# Selecting one of the aluminium-doped crystals that contain nitrogen by its gap between filled and empty levels

A gap between filled and empty levels of 0.629 eV, within 0.050 eV, is sought among 13 aluminium-doped crystals that contain nitrogen. Candidates are calculated one after another with PBE in VASP 6.6.1. The distance to the site's neighbours of every candidate is known from earlier calculations. It is listed in the following table.

| candidate | crystal structure | defect | mean distance to neighbours (Å) |
|---|---|---|---|
| SiGe2Sn3N8 | Imm2 | Al-doped, cell of 28 atoms | 2.0762 |
| InN | wurtzite | Al-doped, cell of 36 atoms | 1.9510 |
| ZnGeN2 | R3m | Al-doped, cell of 28 atoms | 1.8989 |
| ScInN2 | R-3m | Al-doped, cell of 28 atoms | 2.1617 |
| B3PN2 | Cm | Al-doped, cell of 36 atoms | 1.7657 |
| Sc5In3N8 | Cm | Al-doped, cell of 32 atoms | 2.1766 |
| Si2GeN4 | Cc | Al-doped, cell of 28 atoms | 1.8573 |
| Sc2InN3 | P-3m1 | Al-doped, cell of 36 atoms | 2.1590 |
| Sc3InN4 | I4/mmm | Al-doped, cell of 32 atoms | 2.1748 |
| YSc2In2N5 | R-3m | Al-doped, cell of 30 atoms | 2.1958 |
| Sc4InN5 | I4/m | Al-doped, cell of 30 atoms | 2.1769 |
| Ge2SnN4 | Cc | Al-doped, cell of 28 atoms | 1.9214 |
| Mg2SiSnN4 | C2 | Al-doped, cell of 32 atoms | 1.9151 |

Earlier results for aluminium-doped crystals that contain nitrogen show that those with a larger distance to the site's neighbours mostly have a larger gap between filled and empty levels. This trend guided the choice of candidates.

1. The first calculation, for Al-doped ScInN2, gives 1.788 eV.
2. This is too high. A crystal with a smaller distance to the site's neighbours is next. This is Al-doped Si2GeN4, with a distance to the site's neighbours of 1.8573 Å. It gives 0.000 eV.
3. The last two results define a straight line. It reaches the target near a distance to the site's neighbours of 1.9644 Å. Al-doped InN, with 1.9510 Å, is closest. It yields 0.000 eV.
4. This lies below the target. A larger distance to the site's neighbours is needed. Al-doped SiGe2Sn3N8 has 2.0762 Å and gives 0.000 eV.
5. This falls short of the target. Al-doped Sc2InN3 is chosen next, since its distance to the site's neighbours of 2.1590 Å is larger. The result is 0.518 eV.

Of the values computed in five runs, the one for Al-doped Sc2InN3 (0.518 eV) came closest. By those results and the search rule, the wanted crystal should have a distance to the site's neighbours between 2.1590 Å and 2.1617 Å. No untried candidate falls there, so the search ends without a result.